## Finding the thickness of a film with (010) faces that gives ZnBe2CdTe3Se (Cm) the ionisation energy we want

The question here is at which thickness of a film with (010) faces the ionisation energy of ZnBe2CdTe3Se (Cm) reaches 5.537 eV, within 0.004 eV. We'll answer it with PBEsol calculations in GPAW 26.7.0. The runs are limited to 4.1, 6.2, 8.2 and 10.3 Å, with nothing in between.

The first run, at 4.1 Å, gives 5.631 eV.

Here the first run already used the outermost setting and landed too high. With only one side left to try, we take 8.2 Å, and the result is 5.540 eV.

So we're within the tolerance, and that ends the search.